The question was which of 9 crystals of space group P3m1 had an effective electron mass of 0.12 mₑ, within 0.01 mₑ. We calculated the effective electron mass one candidate at a time, with PBE in VASP 6.6.1.

The table shows the band gap of the candidates, as found in earlier calculations.

| candidate | band gap (eV) |
|---|---|
| Ga3AsP2 | 0.94 |
| NaAlGaAgO4 | 0.51 |
| NaLiSeS | 0.65 |
| Al2InAsP2 | 0.82 |
| Al4InBN6 | 1.26 |
| Zn5HgTe6 | 0.36 |
| MgZn3Se4 | 1.34 |
| MgZn2Hg3S6 | 0.36 |
| YAl5N6 | 2.55 |

Earlier results for crystals of space group P3m1 showed a pattern. Those with a larger band gap mostly had a larger effective electron mass. This guided the choice. First came YAl5N6. Its effective electron mass was 0.37 mₑ. Too high. The next candidate needed a smaller band gap. MgZn3Se4 had 1.34 eV and gave 0.11 mₑ. The crystal matched the target. We stopped here.